Search over share of Ge replaced by Si for a target formation energy in K3AuGe4 (Pmmn)

For K3AuGe4 (Pmmn), the share of Ge replaced by Si was sought at which the formation energy equalled −0.1963 eV/atom to within 0.0050 eV/atom. All runs used PET-MAD-S 1.6 in UPET. Runs were possible only at 0, 37.5, 62.5, 75 and 100 %.

At 62.5 %, the initial run yielded −0.2260 eV/atom.

The first value was below the target. A probe at 37.5 % was made next and yielded −0.2595 eV/atom.

By linear estimate from the two latest runs, the target lay near 85 %. The next run used 75 % and gave −0.2130 eV/atom.

A linear estimate from the last two results put the target at about 88 %. The run was made at 100 %, the closest setting, and gave −0.1871 eV/atom.

No setting met the tolerance. The target of −0.1963 eV/atom lay between the results for the neighbouring settings 75 % and 100 %, but neither result was close enough. The closest was 100 %, with −0.1871 eV/atom. Linear interpolation between the two put the target at about 91 %.

The runs described above are listed below in the order in which they were carried out.

| share replaced (%) | formation energy (eV/atom) |
|---|---|
| 62.5 | −0.2260 |
| 37.5 | −0.2595 |
| 75 | −0.2130 |
| 100 | −0.1871 |